## A search over crystals that contain selenium for a set mean nearest-neighbour distance

We have 11 crystals that contain selenium. We look for one with a mean nearest-neighbour distance of 2.52 Å, within 0.01 Å. Each candidate is calculated separately with r2SCAN+D3(BJ)+SOC, using the unnamed code.

Each candidate comes with a known mean atomic mass, shown in the table.

| candidate | structure | mean atomic mass (u) |
|---|---|---|
| CdCu2SnSeS3 | Cm | 67 |
| PdTeSe | P3m1 | 104 |
| Cd4Se3S | R3m | 90 |
| Nb5W3Se8S8 | P1 | 79 |
| PdSe2 | CdI2 type | 88 |
| Mg4Se3S | R3m | 46 |
| PdTeSe | P-3m1 | 104 |
| Al4TeSeS2 | P3m1 | 47 |
| AlInCu2SeS3 | P1 | 56 |
| ZnSe | zinc blende | 72 |
| Zn2TeSe | I-42d | 84 |

Among crystals that contain selenium, a higher mean atomic mass mostly goes with a larger mean nearest-neighbour distance. This is known from earlier results, and it guides our choice.

1. The first candidate is Nb5W3Se8S8. Its mean nearest-neighbour distance comes out as 2.46 Å.
2. This is too low. So we pick a crystal with a higher mean atomic mass: Cd4Se3S, with 90 u. It gives 2.60 Å.
3. A straight line through the last two results puts the target at a mean atomic mass of about 84 u. Of the crystals left, Zn2TeSe comes nearest, with 84 u. It gives 2.50 Å.
4. Draw a straight line through the last two points. It meets the target near a mean atomic mass of 85 u. The closest remaining candidate is PdSe2 (88 u). The result is 2.52 Å.

The calculation for PdSe2 gives 2.52 Å, within the tolerance. The answer is PdSe2, found after four runs.